## Finding the wanted shear modulus among crystals of space group P-6m2

I search 11 crystals of space group P-6m2 for a shear modulus of 95 GPa, within 4 GPa. Each candidate gets its own SevenNet-l3i5 calculation in SevenNet 0.13.0.

The volume per atom of each candidate is known from earlier calculations and appears in the table below.

| candidate | volume per atom (Å³) |
|---|---|
| ZrMoN2 | 11.333 |
| Ca3TiP2C | 21.792 |
| GaCu2Bi | 18.977 |
| HfWN2 | 11.276 |
| HfIn2CdO6 | 14.272 |
| Ta2V3C5 | 10.118 |
| YSc2AlO6 | 12.588 |
| TiNbAlC | 14.364 |
| Sr2Cd5Co5 | 20.392 |
| Sc2ZnPbO6 | 13.001 |
| Na2VZnO4 | 13.394 |

I let earlier results for crystals of space group P-6m2 guide the choice. In those, the shear modulus is mostly lower where the volume per atom is larger. Sc2ZnPbO6 goes first, at 23 GPa. The value is too low. Next is Ta2V3C5, with a smaller volume per atom of 10.118 Å³, and it gives 126 GPa. The linear estimate from the last two results points to a volume per atom of about 10.986 Å³. HfWN2 is nearest among those left, with 11.276 Å³, and comes out at 102 GPa. A straight line through the last two results puts the target at a volume per atom of about 11.614 Å³. Of the crystals left, ZrMoN2 comes nearest (11.333 Å³), and it gives 96 GPa. This lies within the tolerance, so the search ends with this crystal after four runs.